## The biaxial strain in the (110) plane at which Li2AuAsTe4 (P-42m) attains a given mean nearest-neighbour distance

The question is at which biaxial strain in the (110) plane the mean nearest-neighbour distance of Li2AuAsTe4 (P-42m) reaches 2.6543 Å, within 0.0005 Å. Calculations with PBEsol in GPAW answer it. No settings other than -2.4, -1.6, -0.8 and 0 % were accessible to the calculations.

The search starts at 0 %, which gives 2.6640 Å. It is known that stretching a crystal usually moves its atoms apart. As the current value is too high, the next run uses −0.8 % and gives 2.6587 Å. Drawn through the last two runs, a straight line meets the target at about −1.46 %. The next run is at −1.6 %, the nearest setting, and gives 2.6553 Å. The direction was right but the step too small, so −2.4 % is tried next, giving 2.6540 Å. This lies within the tolerance, and the search ends after four runs. By interpolation between the runs, the setting for exactly 2.6543 Å is about −2.215 %.

Each run described above appears in the table below, in the order carried out.

```
strain (%)  mean nearest-neighbour distance (Å)
0                                        2.6640
−0.8                                     2.6587
−1.6                                     2.6553
−2.4                                     2.6540
```